At which strain along [1-100] under uniaxial stress does the mean nearest-neighbour distance of Mg3Zn2O5 (R-3m) reach 2.090 Å, within 0.002 Å? I answer this with rigid-ion Morse calculations in LAMMPS. I could only run the calculations at -3, -2, -1 and 0 %.

The first run, at 0 %, gives 2.103 Å.

The last result was too high. Since stretching a crystal usually moves its atoms apart, the target lies toward -1 %, and that run gave 2.090 Å. It meets the target of 2.090 Å within the tolerance, so I made no further runs.